Aim: find which of 14 crystals that contain tellurium reaches a density of 6.4 g/cm³, give or take 0.1 g/cm³. Method LDA, program CP2K, one crystal at a time. The candidates with their known mean atomic mass:

| candidate | mean atomic mass (u) |
|---|---|
| Cd6Te5Se (P3m1) | 116.0 |
| Na2Te (P6_3/mmc) | 57.9 |
| VBiTe4 (P-6m2) | 128.4 |
| Mg3Hg2Te3S2 (Cm) | 92.1 |
| YGe2SbTe5 (P3m1) | 110.4 |
| InTe (rock salt) | 121.2 |
| ZrTiPTe2 (R3m) | 85.1 |
| Mo2Te3Se (Pm) | 108.9 |
| ScGaGe2Te5 (R3m) | 99.8 |
| In2SnTe2Se2 (R3m) | 108.8 |
| InBiTeSe2 (R3m) | 121.9 |
| TiCdNiTe4 (R3m) | 104.2 |
| Cd3HgTe2S2 (P3m1) | 107.1 |
| ScInTe3 (P3m1) | 108.5 |

For crystals that contain tellurium, earlier results suggest that the density is mostly higher where the mean atomic mass is higher. I pick candidates on that basis.

First candidate: Cd3HgTe2S2. Its density comes out as 6.2 g/cm³. Too low. I switch to a higher mean atomic mass, choosing YGe2SbTe5 at 110.4 u: 6.4 g/cm³. This is the crystal I was looking for, and the search ends after two runs.